Screening crystals that contain cadmium for a target mean nearest-neighbour distance

The task is to pick out, among 12 crystals that contain cadmium, one with a mean nearest-neighbour distance of 2.63 Å, within 0.02 Å. Each candidate is calculated in turn with r2SCAN in VASP 6.6.1.

For every candidate, the mean atomic mass is known in advance and given in the following table.

```
candidate    structure  mean atomic mass (u)
MgCd2Te2Se          Cm                    97
Mg3Zn2Cd3O8       Pmm2                    42
Be2CdHgS4         P3m1                    57
MgCd2SeS2         Imm2                    65
Cd4Te3Se         P-43m                   114
ZnCd3TeSe2S         Cm                    90
KCdBi           P4/nmm                   120
Cd2TeSe          F-43m                   108
Cd4SeS3           C2/m                    78
CdSeO4          Pmn2_1                    43
CdPbAs2           Aem2                   117
InCdAgSiSe4        I-4                    85
```

The choice is guided by a trend seen in earlier results for crystals that contain cadmium: those with a higher mean atomic mass mostly have a larger mean nearest-neighbour distance as well.

For Cd4Te3Se, the first crystal tried, the result is 2.75 Å. Being too high, the result points towards a lower mean atomic mass, so MgCd2Te2Se is tried next. Its mean atomic mass is 97 u, and it yields 2.68 Å. Drawing a straight line through the two latest results suggests a mean atomic mass of roughly 85 u. The nearest remaining candidate is InCdAgSiSe4, at 85 u, which yields 2.64 Å. That is within the tolerance, so this crystal is the one the search was looking for, found after three runs.